### Which of the crystals of two elements has the wanted electronic permittivity?

Using r2SCAN+D3(BJ)-ATM calculations in the unnamed code, one crystal at a time, we look among 13 crystals of two elements for an electronic permittivity of 2.3, within 0.2. We start from structures that had already been relaxed with r2SCAN.

Earlier calculations give the band gap of each candidate, as listed in the table below.

| candidate | band gap (eV) |
|---|---|
| Y2O3 (P-3m1) | 4.687 |
| GeSe2 (I-42d) | 1.988 |
| Sc2S3 (C2/m) | 1.437 |
| Ga2O3 (C2/m) | 3.022 |
| SiO2 (C222_1) | 6.327 |
| ZrO2 (Pca2_1) | 4.396 |
| ZrO2 (P2_1/c) | 4.150 |
| CaCl2 (Pnma) | 5.686 |
| SnO2 (Pbcn) | 2.070 |
| CaF2 (Pnma) | 8.726 |
| HfO2 (Pca2_1) | 4.943 |
| Ga2O3 (R-3c) | 3.551 |
| HfO2 (Pbcn) | 5.293 |

For crystals of two elements, earlier results indicate that band gap and electronic permittivity mostly run against each other. A larger band gap tends to mean a smaller value of electronic permittivity, and we let this steer the search.

We start with GeSe2, for which the calculation gives 6.5.

This is too high, so we turn to a crystal with a larger band gap: CaF2, whose band gap is 8.726 eV. It gives 2.3.

This crystal is therefore the one we were looking for.